## Finding a crystal with the wanted mean nearest-neighbour distance among crystals that contain carbon

Goal: find which of 8 crystals that contain carbon comes to a mean nearest-neighbour distance of 2.1979 Å, within 0.0080 Å. I ran PBEsol in VASP, one candidate after another. The table below lists the mean atomic mass of each candidate, which was already known.

```
candidate           mean atomic mass (u)
CrW2CO2 (Amm2)                        77
GeSnPbC (Pmm2)                       103
Hf3C2N (P-3m1)                        96
Nb2WCN2 (C2)                          68
HfC2 (P6/mmm)                         68
Si6SnC (Cm)                           37
Zn3Ge3B2C2 (P-6m2)                    46
TiCrPC (Pm)                           36
```

Among crystals that contain carbon, a higher mean atomic mass has mostly gone with a larger mean nearest-neighbour distance in earlier results, so I let that guide which candidate to try.

For TiCrPC, the first one I calculated, the mean nearest-neighbour distance is 2.0980 Å.

Too low. I moved to Nb2WCN2, whose mean atomic mass is higher at 68 u, and got 2.2003 Å.

This is the crystal I was looking for, so the search ends here.